Setting the uniaxial stress of ScBN2 (C2/m) by strain along [100] under uniaxial stress

The goal is the strain along [100] under uniaxial stress at which ScBN2 (C2/m) has a uniaxial stress of -7.449 GPa, to within 0.700 GPa. Each run uses PBEsol in VASP. The available settings are -2, -1, +1 and +2 %. No others can be computed.

A first calculation at +1 % gives 3.549 GPa. So far the result is too high. We know that more stretching needs more tensile stress. That points to -1 %, which gives -3.717 GPa.

A linear estimate from the last two points gives about -2.0 %. We run the closest available setting, -2 %, and get -7.589 GPa. This meets the target, -7.449 GPa, within the tolerance. The search took three runs.